Picking one of the crystals of three elements by its minimum direct gap

This search covers 12 crystals of three elements. The aim is a minimum direct gap of 2.66 eV, within 0.09 eV, calculated with PBEsol in SIESTA, one crystal after another. The structures come from an earlier relaxation with PBE, a different method from the one used here.

The mean atomic mass is already known for every candidate:

| candidate | mean atomic mass (u) |
|---|---|
| HfTiO4 (C2/m) | 48.39 |
| HfSnO4 (P-4m2) | 60.20 |
| YTaO4 (P2_1) | 55.64 |
| ScIn3O6 (R3) | 48.54 |
| LaNbO4 (P-4m2) | 49.30 |
| NbGaC2 (P6_3mc) | 46.66 |
| Ge2SiN4 (P2_1/m) | 32.77 |
| Mg2SeS (R-3m) | 39.91 |
| TaNbO5 (Pmm2) | 50.55 |
| SiGeO4 (P2_1) | 27.45 |
| LuNbO4 (P-4m2) | 55.31 |
| YIn3N4 (R-3m) | 61.17 |

The choice follows a trend from earlier results: in crystals of three elements, the mean atomic mass and minimum direct gap mostly move in opposite directions, so a higher mean atomic mass points to a smaller minimum direct gap.

YIn3N4 goes first, with a minimum direct gap of 0.45 eV. Too low. We pick Mg2SeS with a lower mean atomic mass of 39.91 u and obtain 2.64 eV. This crystal is the one the search looks for, so it stops here.